Among 12 crystals of three elements, one is wanted with an effective hole mass of 0.509 mₑ, give or take 0.050 mₑ. The effective hole mass comes from PBEsol calculations in Quantum ESPRESSO 7.5, run for one candidate at a time.

From earlier calculations, the candidates have the following values of band gap.

<table>
<tr><th>candidate</th><th>band gap (eV)</th></tr>
<tr><td>Hf3SiO8 (C2/m)</td><td>2.8</td></tr>
<tr><td>PbTiO3 (P4mm)</td><td>1.7</td></tr>
<tr><td>CsCaH3 (cubic perovskite)</td><td>2.9</td></tr>
<tr><td>HfGeO4 (P2_12_12)</td><td>3.1</td></tr>
<tr><td>LiSbTe2 (P-3m1)</td><td>0.5</td></tr>
<tr><td>Mg2PCl (P-6m2)</td><td>1.2</td></tr>
<tr><td>CaSiO3 (cubic perovskite)</td><td>3.9</td></tr>
<tr><td>Mg3CdO4 (P-43m)</td><td>2.0</td></tr>
<tr><td>GaAl3As4 (P-4m2)</td><td>1.3</td></tr>
<tr><td>Al2SbAs (P-4m2)</td><td>0.6</td></tr>
<tr><td>MgZrO3 (Pnma)</td><td>4.0</td></tr>
<tr><td>Al3SbAs2 (Cmc2_1)</td><td>1.4</td></tr>
</table>

In earlier results for crystals of three elements, the ones with a larger band gap mostly had a larger effective hole mass as well. This serves as a guide for the search.

A first calculation for HfGeO4 yields an effective hole mass of 1.539 mₑ. Since the result is above the target, a crystal with a smaller band gap comes next. GaAl3As4, at 1.3 eV, gives 0.192 mₑ. A linear estimate from the last two results points to a band gap of about 1.7 eV. PbTiO3, at 1.7 eV, is the nearest of those left, and its result is 0.479 mₑ. The result falls within the tolerance, so this crystal is the answer and no more candidates need checking.